For CoB (Pnma), the pressure giving a density of 7.82 g/cm³ within 0.01 g/cm³ is searched for, using PET-MAD-S 1.6 as implemented in UPET. The settings considered here are restricted to 0, 2.5, 5 and 10 GPa.

The first run, at 0 GPa, yields 7.69 g/cm³. It is known that pressure raises the density. With the current value too low, the calculation was therefore repeated at 5 GPa, which yielded 7.82 g/cm³. The result is therefore sufficiently close to the target of 7.82 g/cm³, and no further runs were needed.